### Screening crystals that contain sulfur by minimum direct gap

The question is which of 13 crystals that contain sulfur has a minimum direct gap of 5.60 eV, within 0.09 eV. The minimum direct gap is calculated with PBE0 in PySCF, one candidate at a time. Geometries were taken from a PBE relaxation done beforehand. Each candidate has a known mean atomic mass. These values are listed here.

```
candidate   structure  mean atomic mass (u)
Zn2SeS           P3m1                  60.4
ZnCdSeS          P3m1                  72.2
CdS          wurtzite                  72.2
Li2CuTeS3I         Cm                  53.5
NbInS4           Cmmm                  56.0
CaS         rock salt                  36.1
Cd2HgSeS2        P3m1                  94.8
CuAg2TeS3I         Cm                  78.7
Si2TeS3            C2                  46.7
Pb2TeS           R-3m                 143.5
ZnHgS2         P6_3mc                  82.5
ZnCd2SeS2        P3m1                  72.2
Pb2SeS           R-3m                 131.4
```

Candidates are chosen with one trend in mind. In earlier results for crystals that contain sulfur, those with a higher mean atomic mass mostly show a smaller minimum direct gap. The first candidate is Li2CuTeS3I. Its minimum direct gap comes out as 2.98 eV. The last result is too low. A lower mean atomic mass should help, so CaS (36.1 u) is calculated. It gives 5.61 eV. This crystal meets the target. No further candidates were checked.